The mean nearest-neighbour distance of crystals of four elements and the choice of a crystal

Among 12 crystals of four elements, one with a mean nearest-neighbour distance of 2.1959 Å, within 0.0300 Å, is sought. Candidates are calculated one at a time with SevenNet-0 in SevenNet.

Already known for each candidate is the mean atomic mass, listed as follows.

| candidate | structure | mean atomic mass (u) |
|---|---|---|
| Zn2CuGeO4 | R3m | 41.37 |
| La2TeSO | I-4m2 | 90.70 |
| LiSiBO4 | I-4 | 15.69 |
| Rb2HfI2Cl4 | I4/mmm | 82.78 |
| Ni2IrRuSi4 | Pm | 65.38 |
| LiIn3Ni6Sb3 | P-6m2 | 82.22 |
| In4Ni6AuPd | Pmm2 | 92.90 |
| Cu3Au4PdSn4 | C2/m | 129.98 |
| Sc3AlIn2N6 | Cm | 39.63 |
| ZrNiRuSi2 | I-4m2 | 61.43 |
| Sr3Hf2PbO9 | P-3m1 | 64.74 |
| Si3Ge2SnC2 | Pm | 46.53 |

Since earlier results for crystals of four elements mostly pair a higher mean atomic mass with a larger mean nearest-neighbour distance, the search is steered accordingly. The first candidate is La2TeSO, with a mean nearest-neighbour distance of 2.8196 Å. Since the result lies above the target, the next candidate should have a lower mean atomic mass. The choice is Sc3AlIn2N6 (39.63 u), giving 2.1969 Å. This crystal matches the target, and the search ends here.